Search over the biaxial strain in the (001) plane for a desired band gap of LaLuTa2O8 (C2)

The target is a band gap of 5.90 eV for LaLuTa2O8 (C2), to within 0.01 eV. Runs with HSE06@PBE in GPAW at different values of the biaxial strain in the (001) plane are used to locate it. Before these calculations, all structures were relaxed with PBE. Only the settings -1, 0, +1 and +2 % were available for the runs.

We begin at +1 %, which yields 5.94 eV. The first value is too high. A run at −1 % is needed to establish the direction, and it gives 5.86 eV.

From a straight line through the latest two values, the target falls at roughly 0.0 %. Running the nearest setting, 0 %, gives 5.90 eV. The search is therefore complete after three runs.